The task was to identify which of 11 films that contain zinc has an electron affinity of 3.107 eV within 0.050 eV. The electron affinity was computed successively for individual candidates with PBE in Quantum ESPRESSO.

Values of the band gap from earlier calculations are collected for all candidates in the following table.

| candidate | crystal structure | film | band gap (eV) |
|---|---|---|---|
| ZnTe(110) | zinc blende | 4.4 Å | 2.33 |
| Zn3Cd2TeSe4(100) | Imm2 | 8.5 Å | 1.41 |
| ZnSiN2(11-20) | R3m | 4.6 Å | 1.04 |
| ZnHgS2(11-20) | R3m | 8.1 Å | 1.35 |
| Zn3SO2(100) | Imm2 | 7.0 Å | 1.80 |
| Zn5Te2Se2S(11-20) | R3m | 4.1 Å | 2.45 |
| Zn3TeSeS(11-20) | P3m1 | 8.2 Å | 1.77 |
| CdZnS2(10-10) | P6_3mc | 6.9 Å | 1.48 |
| Zn2CdS3(100) | I-4m2 | 5.9 Å | 1.98 |
| ZnCd2Se2S(010) | Cm | 4.2 Å | 2.07 |
| ZnCdHgTe3(010) | Cm | 6.9 Å | 1.22 |

The choice of candidates was guided by earlier results for films that contain zinc, in which a larger band gap mostly goes with a smaller electron affinity.

The first candidate, ZnCdHgTe3(010), gives an electron affinity of 3.937 eV. With the value above the target, the search moved to Zn2CdS3(100), a crystal with a larger band gap (1.98 eV), which gives 3.896 eV. To lower the result, we selected a crystal with a larger band gap: ZnTe(110), at 2.33 eV. Its calculation yields 3.075 eV. The result lies within the tolerance, and this crystal is therefore the one sought.